On the share of S replaced by Se required for a prescribed mean nearest-neighbour distance of HgS (Pnma)

This section determines the share of S replaced by Se at which the mean nearest-neighbour distance of HgS (Pnma) equals 2.435 Å to within 0.007 Å, using PET-OMat-S+D3(BJ) calculations in UPET. Only the settings 0, 25, 50, 75 and 100 % are accessible to the calculations.

The initial run is made at 75 % and yields 2.486 Å. The value exceeds the target. Since one run does not indicate the direction of change, a second calculation is made at 25 %. It gives 2.413 Å.

The straight line through the two most recent results meets the target at roughly 40 %. At 50 %, the nearest setting that can be used, the calculation gives 2.436 Å. The result is within the tolerance, so the search is complete after three runs.